# On the choice of biaxial strain in the (0001) plane for a specified mean nearest-neighbour distance in Mg2ZnO3 (P-3m1)

For Mg2ZnO3 (P-3m1), the biaxial strain in the (0001) plane is sought at which the mean nearest-neighbour distance equals 2.0864 Å within a tolerance of 0.0020 Å. The calculations use LDA in CP2K. At settings other than -2, -1, 0, +1 and +2 %, no runs could be done.

At 0 %, the first calculation yields 2.0970 Å. The current result is too high, and stretching a crystal usually moves its atoms apart. This fixes the side on which the next setting is chosen. At -2 % the calculation gives 2.0751 Å. A straight line through the last two runs reaches the target at about -1.0 %. The nearest available setting is -1 %, which gives 2.0861 Å. With this value the tolerance is met, and the search is complete.

The following table records each run in the sequence in which it was made.

```
strain (%),mean nearest-neighbour distance (Å)
0,2.0970
-2,2.0751
-1,2.0861
```